We have 10 crystals that contain sodium and want one with a volume per atom of 14.9 Å³, give or take 0.7 Å³. The volume per atom is obtained from optB88-vdW calculations in CP2K, for one candidate after another. The mean atomic mass is already known for every candidate and is listed below.

| candidate | structure | mean atomic mass (u) |
|---|---|---|
| Cs2NaLaCl6 | Fm-3m | 64 |
| Na2PtC2 | P-3m1 | 53 |
| Cs2NaScCl6 | Fm-3m | 55 |
| Na3PS4 | I-43m | 29 |
| NaBF4 | Cmcm | 18 |
| K2NaScF6 | Fm-3m | 26 |
| Cs2NaAlCl6 | Fm-3m | 53 |
| Cs2NaYCl6 | Fm-3m | 59 |
| Na4Cl3F | Pm-3m | 27 |
| NaGaTe2 | R3m | 87 |

We choose with a rule drawn from earlier results for crystals that contain sodium: a higher mean atomic mass mostly means a larger volume per atom.

For the first candidate, Na3PS4, the calculation gives 21.2 Å³.

To bring the value down, we pick NaBF4, whose mean atomic mass of 18 u is lower. This yields 12.1 Å³.

The linear estimate from the last two results places the target near a mean atomic mass of 21 u. The closest remaining candidate is K2NaScF6, at 26 u, which yields 15.0 Å³.

The search is therefore over: this crystal meets the requirement.